# Target volume per atom: candidates from crystals of three elements

Which of these 11 crystals of three elements comes to a volume per atom of 23.219 Å³ within 0.500 Å³? Candidates are taken one at a time, with PET-OMat-S+D3(BJ) calculations in UPET. The mean atomic mass of every candidate is already known and is listed below.

| candidate | mean atomic mass (u) |
|---|---|
| Hf3VO8 (Cm) | 59.53 |
| HgCdSe2 (R3m) | 117.74 |
| Al5Ga3Sb8 (Cm) | 82.38 |
| WMoSe4 (P-6m2) | 99.28 |
| Na4SeS5 (Cm) | 33.12 |
| NaLaTe2 (R-3m) | 104.27 |
| Ba3Se2S (P-6m2) | 100.33 |
| NaInSe2 (R-3m) | 73.94 |
| ZrSeS (P-3m1) | 67.42 |
| AlGa4P5 (R3m) | 46.07 |
| BeBrCl (Pbam) | 41.46 |

As a guide: in earlier results for crystals of three elements, a higher mean atomic mass usually came with a larger volume per atom. A first run on AlGa4P5 returns a volume per atom of 20.186 Å³. The value falls short, so we pick Hf3VO8, with a higher mean atomic mass of 59.53 u. Result: 13.892 Å³. With Hf3VO8 the value moved away from the target rather than towards it, which shows that mean atomic mass is not the whole story. The search continues. As the result is below the target, the next candidate should have a higher mean atomic mass. Ba3Se2S, at 100.33 u, comes out at 34.851 Å³. Linear estimate from the last two results: a mean atomic mass of about 77.69 u. The closest remaining candidate is NaInSe2, at 73.94 u, which gives 23.645 Å³. This crystal meets the target of 23.219 Å³, so no further candidates need checking.